**Finding a crystal with a set transverse speed of sound among crystals of space group P3m1 that contain carbon**

Question: which of 11 crystals of space group P3m1 that contain carbon reaches a transverse speed of sound of 5.15 km/s, within 0.20 km/s? I compute candidates one by one using PET-OMat-S in UPET. For guidance, here is the mean atomic mass of each candidate, known beforehand.

| candidate | mean atomic mass (u) |
|---|---|
| Ge5C3 | 49.90 |
| Si4GeC5 | 24.50 |
| V4MoAs4C | 61.14 |
| SiSnC2 | 42.70 |
| TaNbC | 95.29 |
| TaVC | 81.30 |
| WMoSi2C4 | 48.00 |
| SiC2 | 17.37 |
| TaNbWC3 | 82.29 |
| Si3Ge2PbC2 | 57.59 |
| TiVC | 36.94 |

Earlier results for crystals of space group P3m1 that contain carbon show that those with a higher mean atomic mass mostly have a lower transverse speed of sound. I use this to guide the choice. The first candidate is TaVC, and its transverse speed of sound comes out as 2.94 km/s. Since the value falls short, I move to a lower mean atomic mass and choose WMoSi2C4 (48.00 u). The result is 3.23 km/s. Below the target, so the next candidate should have a lower mean atomic mass. SiC2, at 17.37 u, gives 7.88 km/s. A straight line through the last two results puts the target at a mean atomic mass of about 35.35 u. Of those left, TiVC comes nearest (36.94 u), and it gives 3.42 km/s. Drawing a straight line through the last two points, I expect the target at a mean atomic mass of roughly 29.35 u. I pick Si4GeC5 (24.50 u) and get 6.81 km/s. Search ended without a match. The results and the guiding rule point to a mean atomic mass between 24.50 u and 36.94 u, but none of the remaining candidates falls in that interval. Closest result: Si4GeC5, with 6.81 km/s.